To determine the strain along [001] under uniaxial stress at which SrMnSbF (P4/nmm) attains a band gap of 0.44 eV, within 0.01 eV, a series of PBEsol calculations was carried out in SIESTA. Calculations are available only at -3, -1.5, 0, +1.5 and +3 %, so the search is confined to these settings.

The value obtained at 0 %, the starting point, is 0.40 eV. The result lies below the target. To find out which way to go, a further run at -1.5 % was performed, which gives 0.42 eV. Drawing a straight line through the last two points suggests a setting of about -3.0 %. The calculation at -3 %, the nearest possible value, gives 0.44 eV. This lies within the tolerance, and the search ended there.

The complete series of runs, in the order in which it was carried out, is given in the following table.

| strain (%) | band gap (eV) |
|---|---|
| 0 | 0.40 |
| -1.5 | 0.42 |
| -3 | 0.44 |